Target elastic constant C44 within crystals that contain tantalum

Which of 12 crystals that contain tantalum has an elastic constant C44 of 116 GPa, within 4 GPa? The elastic constant C44 is calculated with PET-MAD-S 1.6 in UPET, one candidate at a time. Earlier calculations give the following formation energy for the candidates.

| candidate | formation energy (eV/atom) |
|---|---|
| SrTa3C6 (R3m) | -0.02 |
| Ta4NbN5 (P-6m2) | -1.35 |
| TaNbC2 (P3m1) | -0.72 |
| TaIrGe (half-Heusler) | -0.67 |
| TaNb6N7 (R-3m) | -1.12 |
| TiTaNbC3 (I4mm) | -0.86 |
| Ta2Mo5 (I4/mmm) | -0.13 |
| TaWGe (P3m1) | 0.25 |
| Ta2SeS (P-6m2) | -0.55 |
| TaNbB2 (P4/mmm) | -0.69 |
| ZrTaNb2N4 (R3m) | -1.32 |
| TaWMoP3 (P3m1) | -0.68 |

Earlier results for crystals that contain tantalum show that those with a higher formation energy mostly have a lower elastic constant C44. This guides the choice here.

First: TiTaNbC3, with an elastic constant C44 of 132 GPa.

Above the target. A higher formation energy is tried with TaNbC2 (-0.72 eV/atom), which gives 188 GPa.

Against the rule of thumb, TaNbC2 moved the result away from the target, so formation energy alone does not decide. The search continues. To bring the result down, the next candidate is SrTa3C6, whose formation energy of -0.02 eV/atom is higher. It gives 16 GPa.

The last two results, on a straight line, call for a formation energy near -0.43 eV/atom. Ta2SeS comes closest with -0.55 eV/atom and gives 117 GPa.

With this result the search is complete: this crystal meets 116 GPa.